# Selection among crystals of three elements by minimum direct gap

A crystal with a minimum direct gap of 3.73 eV within 0.10 eV is sought among 10 crystals of three elements. The calculations, performed one candidate at a time, employ PBEsol in Quantum ESPRESSO 7.5. Earlier calculations provide the volume per atom for every candidate, as summarised in the following table.

| candidate | structure | volume per atom (Å³) |
|---|---|---|
| NaYS2 | R-3m | 22.101 |
| Hg3Pb2Te5 | I-4m2 | 38.993 |
| Zn4Se3S | P-4m2 | 21.482 |
| PbZrO3 | Amm2 | 14.462 |
| AlInO3 | Imma | 9.964 |
| Al2GeO5 | Pnma | 11.011 |
| MgTiO3 | R-3 | 10.217 |
| BaLi2O2 | I4_1/amd | 15.608 |
| BaCa2As2 | Cmc2_1 | 30.148 |
| CrPb2O5 | C2/m | 15.972 |

As earlier results for crystals of three elements show, candidates whose volume per atom is larger usually have a minimum direct gap that is smaller. The search is steered by this trend. The first candidate is Hg3Pb2Te5, with a calculated minimum direct gap of 0.50 eV. The result being too low, the search proceeds to Al2GeO5, whose volume per atom of 11.011 Å³ is smaller. It returns 3.79 eV. Its result meets the target of 3.73 eV, so this is the crystal that was looked for.